## Searching crystals of space group Cmmm for a target effective electron mass

We look among 12 crystals of space group Cmmm for one with an effective electron mass of 0.55 mₑ, to within 0.04 mₑ. Each candidate is calculated separately with PBE in SIESTA 5.4.2. The structures used here were first relaxed with PBEsol. The tabulated values were then calculated on those fixed structures.

The table below lists the band gap of each candidate, taken from earlier calculations.

<table>
<tr><th>candidate</th><th>band gap (eV)</th></tr>
<tr><td>Mg3ZnF8</td><td>5.9</td></tr>
<tr><td>SnSiO4</td><td>2.0</td></tr>
<tr><td>ZnCd3F8</td><td>3.1</td></tr>
<tr><td>LiLa4AuO8</td><td>1.7</td></tr>
<tr><td>MgNiF4</td><td>1.4</td></tr>
<tr><td>YInN2</td><td>0.8</td></tr>
<tr><td>Na6ICl5</td><td>4.7</td></tr>
<tr><td>HfSnO4</td><td>2.2</td></tr>
<tr><td>Hf2GeSnO8</td><td>1.8</td></tr>
<tr><td>NbAsO4</td><td>0.3</td></tr>
<tr><td>GeSnO4</td><td>0.7</td></tr>
<tr><td>ZrGeO4</td><td>1.3</td></tr>
</table>

For crystals of space group Cmmm, previous results indicate that the effective electron mass mostly rises with the band gap: a larger band gap tends to mean a larger effective electron mass. The choice of candidate follows this trend.

The calculation for ZrGeO4, our first candidate, returns 0.37 mₑ. That is below the target, so the next candidate should have a larger band gap: Hf2GeSnO8, whose band gap is 1.8 eV. It gives 0.33 mₑ. The rule of thumb failed for Hf2GeSnO8, whose result moved away from the target. Band gap is only part of the picture, and the search goes on. To bring the value up toward the target, we try a larger band gap. HfSnO4, at 2.2 eV, gives 0.33 mₑ. Since the value is too low, the next choice is ZnCd3F8, whose band gap of 3.1 eV is larger. It yields 0.43 mₑ. The last two results, joined by a straight line, indicate a band gap of about 4.2 eV. The next candidate is therefore Na6ICl5, whose band gap of 4.7 eV is closest, and the calculation gives 0.37 mₑ. Na6ICl5 went the wrong way, contrary to the rule of thumb. Clearly the band gap does not decide everything here, and we carry on. To bring the value up toward the target, we try a larger band gap. Mg3ZnF8, at 5.9 eV, gives 0.53 mₑ. This is close enough to the target, and the search among the candidates ends here after six runs.